**Finding the biaxial strain in the (100) plane that gives FeCoB2 (Amm2) a target Fermi velocity**

We search for the biaxial strain in the (100) plane that sets the Fermi velocity of FeCoB2 (Amm2) to 1.964 ×10⁵ m/s within 0.008 ×10⁵ m/s. Each run uses optB86b-vdW in VASP. We used structures relaxed previously with PBEsol. Calculations are available only at 0, +1, +2 and +3 %.

At +1 %, the first calculation yields 2.059 ×10⁵ m/s. The result lies above the target. A second run at +2 % is needed to find the direction. It yields 2.111 ×10⁵ m/s. The last two runs define a straight line. This line meets the target at about -0.8 %. We use 0 %, the nearest available setting, and obtain 1.968 ×10⁵ m/s. This agrees with the target within the tolerance, and the search ends.

The runs described above are collected below in the order performed.

| strain (%) | mean Fermi velocity (×10⁵ m/s) |
|---|---|
| 1 | 2.059 |
| 2 | 2.111 |
| 0 | 1.968 |